Which of 14 crystals that contain tantalum has a Young's modulus of 218 GPa, within 5 GPa? The Young's modulus is calculated with CHGNet 0.3.0 in the chgnet package, one candidate at a time. The following table shows the volume per atom of each candidate. These values come from earlier calculations.

```
candidate,volume per atom (Å³)
MgTaO3 (cubic perovskite),12.877
LiTaO3 (R3c),10.937
TiTaO4 (R-3m),10.018
BaTaO3 (cubic perovskite),14.111
TaV3O10 (P1),11.410
TiTa2CrO8 (Imm2),11.505
TaN (WC type),10.915
TaWO5 (Amm2),14.175
ZrHfTa2O8 (C222),13.901
Ta3SbN4O4 (Cm),13.927
TaC (rock salt),11.275
TaSbO5 (I4mm),18.965
TaV3O8 (C2/m),10.885
HfTi2TaO8 (Cmmm),11.608
```

Past calculations on crystals that contain tantalum point to a trend. A larger volume per atom mostly comes with a lower Young's modulus. This guides the choice of candidates.

We start with TaSbO5. The calculation gives 122 GPa.

That is too low, so the next candidate should have a smaller volume per atom. The choice is ZrHfTa2O8, whose volume per atom is 13.901 Å³. It gives 58 GPa.

The guide misleads here. The result for ZrHfTa2O8 moved away from the target, showing that the volume per atom is not everything. We keep going. Going to a smaller volume per atom because the value is too low: TaV3O8, volume per atom 10.885 Å³, result 158 GPa.

This is below the target. A candidate with a smaller volume per atom should help, and TiTaO4 has one, at 10.018 Å³. Its result is 217 GPa.

It lies within the tolerance, so this is the crystal that was sought. The search took four runs.